Finding the shear strain between [010] and [100] that gives Al5GaSb6 (Pm) a chosen band gap

The question is: what shear strain between [010] and [100] brings the band gap of Al5GaSb6 (Pm) to 1.259 eV, to within 0.010 eV? The calculations use LAK in VASP. The crystal structures were relaxed beforehand with a different method, PBEsol. The available settings are 0, +1.12, +2.25 and +3.38 %. Values between them cannot be run.

Starting at 0 %, the calculation gives 1.374 eV. The result of the first run, made at the edge of the range of settings, was above the target. This leaves settings on one side only. Of these, +2.25 % is run next, with the result 1.288 eV. A straight line through the last two runs reaches the target at about +3.0 %. The nearest available setting is +3.38 %, and it gives 1.231 eV. No available setting meets the tolerance. The settings +2.25 % and +3.38 % are neighbours, and the target of 1.259 eV falls between their results. Of these, +3.38 % comes closest, with 1.231 eV. Linear interpolation between them places the target at about +2.8 %.